In this example, the question is which of 13 barium-doped crystals has a maximum gap near the Fermi level of 1.682 eV, within 0.200 eV. We calculate the maximum gap near the Fermi level for one candidate at a time, using PBEsol in the unnamed plane-wave code.

The table below collects the change in volume per atom for all candidates, known from earlier calculations.

| candidate | crystal structure | defect | change in volume (%) |
|---|---|---|---|
| SrMoO4 | I4_1/a | Ba-doped, cell of 48 atoms | 1.731 |
| HfSiO4 | I4_1/amd | Ba-doped, cell of 48 atoms | 4.133 |
| LaN3O6 | R3m | Ba-doped, cell of 50 atoms | 2.795 |
| Na2Ge3P3 | C2/m | Ba-doped, cell of 32 atoms | 1.951 |
| KPd2O3 | R-3m | Ba-doped, cell of 48 atoms | 0.431 |
| SrGa2Te4 | Cccm | Ba-doped, cell of 28 atoms | 1.552 |
| Sr4Te3S | Pm-3m | Ba-doped, cell of 32 atoms | 1.201 |
| NaLiAl2O4 | C2/m | Ba-doped, cell of 32 atoms | 16.547 |
| Cs3RbF4 | Pm-3m | Ba-doped, cell of 32 atoms | 3.549 |
| Sr2GeO4 | Ama2 | Ba-doped, cell of 28 atoms | 1.924 |
| Cs2SeBr6 | Fm-3m | Ba-doped, cell of 36 atoms | -3.799 |
| ZrO2 | P4_2/nmc | Ba-doped, cell of 48 atoms | 3.719 |
| K4BrCl3 | R-3m | Ba-doped, +1% biaxial strain in the (0001) plane, cell of 32 atoms | 2.281 |

Earlier results for barium-doped crystals show that those with a larger change in volume per atom mostly have a larger maximum gap near the Fermi level. We can use this to guide the choice. The first candidate is Ba-doped KPd2O3, and its maximum gap near the Fermi level comes out as 0.307 eV. This is too low, so a crystal with a larger change in volume per atom is taken next: Ba-doped ZrO2, with 3.719 %. It gives 3.733 eV. Next, we draw a straight line through the last two results. It meets the target near a change in volume per atom of 1.751 %, so we take Ba-doped SrMoO4, the closest remaining candidate at 1.731 %, and get 3.744 eV. This time the rule of thumb did not hold: Ba-doped SrMoO4 took us further from the target. Clearly the change in volume per atom is not the only factor, so we go on. Because the result is too high, we choose Ba-doped Sr4Te3S, whose change in volume per atom of 1.201 % is smaller. Its result is 1.665 eV. That value is close enough to the target of 1.682 eV, and this crystal is the one the search was after. It took four runs.